Crystals of three elements screened by maximum zone-centre phonon frequency without LO shift

This search looked for a crystal among 12 crystals of three elements whose maximum zone-centre phonon frequency without LO shift came to 120 cm⁻¹ within 30 cm⁻¹, calculating each candidate in turn with PET-OMat-S in UPET. Before the search, the volume per atom of each candidate was known from earlier calculations. The values were these.

```json
[
  {"candidate": "Cu2PbS2 (I4/mmm)", "volume per atom (Å³)": 18.1},
  {"candidate": "Cu3BiP (Pmm2)", "volume per atom (Å³)": 18.5},
  {"candidate": "NiSnAs2 (R3m)", "volume per atom (Å³)": 23.4},
  {"candidate": "HfNbN2 (P-3m1)", "volume per atom (Å³)": 11.3},
  {"candidate": "V3As2Se3 (P-62m)", "volume per atom (Å³)": 17.8},
  {"candidate": "Mg2Hg3Pt3 (Pm)", "volume per atom (Å³)": 19.4},
  {"candidate": "CdAu2Sn (F-43m)", "volume per atom (Å³)": 21.2},
  {"candidate": "TaVC2 (R3m)", "volume per atom (Å³)": 12.8},
  {"candidate": "AlGaAu (half-Heusler)", "volume per atom (Å³)": 19.0},
  {"candidate": "Fe3PO7 (R3m)", "volume per atom (Å³)": 12.1},
  {"candidate": "Li2CuPb (F-43m)", "volume per atom (Å³)": 16.8},
  {"candidate": "MgSiN2 (Pna2_1)", "volume per atom (Å³)": 10.9}
]
```

In earlier results for crystals of three elements, those with a larger volume per atom had mostly shown a lower maximum zone-centre phonon frequency without LO shift. The candidates were selected on this basis. Calculation began with AlGaAu, whose maximum zone-centre phonon frequency without LO shift came out at 207 cm⁻¹. The value lay above the target. CdAu2Sn, with a larger volume per atom of 21.2 Å³, was calculated next and gave 103 cm⁻¹. This crystal met the tolerance, and the search stopped after two runs.